## Which of the crystals that contain nitrogen reaches the target band gap

The target is a band gap of 3.00 eV, within 0.20 eV, among 10 crystals that contain nitrogen. We evaluate the candidates singly with r2SCAN in GPAW. The following table lists the mean atomic mass, known beforehand for every candidate.

| candidate | structure | mean atomic mass (u) |
|---|---|---|
| ScAl3N4 | Cm | 22.7 |
| ZrTi4N5 | Immm | 35.3 |
| ScInN2 | P-3m1 | 46.9 |
| YScInN3 | I4mm | 48.5 |
| ScAlN2 | P4/mmm | 25.0 |
| ZrMoN2 | P6_3/mmc | 53.8 |
| HfNb3N4 | C2/c | 64.2 |
| Nb5MoC3N3 | P3m1 | 53.2 |
| HfTaNb2N4 | P3m1 | 75.2 |
| AlN | wurtzite | 20.5 |

Earlier results for crystals that contain nitrogen show that those with a higher mean atomic mass mostly have a smaller band gap. This guides the choice of candidates. For Nb5MoC3N3, the first candidate, we obtain a band gap of 0.00 eV. The value falls short, so we move to AlN, with a lower mean atomic mass of 20.5 u. It returns 4.93 eV. From a linear estimate, the target lies at a mean atomic mass of about 33.3 u. Among the candidates left, ZrTi4N5 is closest with 35.3 u, giving 0.00 eV. A linear estimate from the last two results suggests a mean atomic mass of about 26.3 u. Among those left, ScAlN2 is closest with 25.0 u. Its result is 1.16 eV. Too low. The next candidate, ScAl3N4, has a lower mean atomic mass (22.7 u) and yields 4.08 eV. After five runs, the search ends without a match. The results so far and the search rule place the mean atomic mass of the wanted crystal between 22.7 u and 25.0 u, yet none of the untried candidates falls in that range. The closest result belongs to ScAl3N4, at 4.08 eV.